We searched for the pressure at which the lattice parameter a of CrFeB8 (C2/m) equals 7.105 Å to within 0.003 Å. All runs used PBE as implemented in VASP 6.6.1. The calculations are limited to 0, 2, 4 and 8 GPa.

The initial run at 0 GPa resulted in 7.114 Å. So far the result is too high. It is known that pressure usually shortens the lattice parameters. The search therefore moves to 4 GPa. There the value is 7.084 Å.

A straight line through the last two runs reaches the target at about 1.2 GPa. The nearest available setting is 2 GPa, which gave 7.099 Å. The search ends without a suitable setting. The neighbouring settings 0 GPa and 2 GPa bracket the target of 7.105 Å. Both results lie outside the tolerance. The nearer result is 7.099 Å, obtained at 2 GPa. Linear interpolation places the target at about 1.2 GPa.